The biaxial strain in the (110) plane at which the density of AgGaS2 (I-42d) reaches 4.648 g/cm³ within 0.008 g/cm³ is sought. It is determined by r2SCAN calculations with VASP 6.6.1. Results can be obtained at -1.6, -0.8, 0, +0.8 and +1.6 % and at no intermediate or additional settings.

The first run, at +1.6 %, gives 4.590 g/cm³. It is known that stretching a crystal usually lowers its density. With the current value too low, 0 % was therefore chosen next, and 4.670 g/cm³ was obtained. From a straight line through the last two results, the target is expected at about +0.44 %. The run at +0.8 %, the nearest possible, gives 4.630 g/cm³. The target of 4.648 g/cm³ is bracketed by the adjacent settings 0 % and +0.8 %, neither of which is close enough. The best available result is therefore 4.630 g/cm³, from +0.8 %. A straight line between the two results reaches 4.648 g/cm³ at approximately +0.44 %.